**Target density of states near the Fermi level of MoSiGe (I4mm): search over thickness of a film with (110) faces**

At which thickness of a film with (110) faces does the density of states near the Fermi level of MoSiGe (I4mm) reach 0.741 states/eV per atom, within 0.002 states/eV per atom? Calculations with PBE in GPAW answer this. The settings open to calculation are 4.6, 7, 9.3 and 11.6 Å, and no others.

The search starts at 11.6 Å, with a result of 0.579 states/eV per atom. Because the first run, at the end of the range, already came out too low, the search moves to the remaining side and continues with 9.3 Å: 0.585 states/eV per atom. Going further, to 4.6 Å, gives 0.747 states/eV per atom. Since the target falls between the results at 4.6 Å and 9.3 Å, the next run is at 7 Å: 0.742 states/eV per atom. This is within the tolerance. The search is complete after four runs.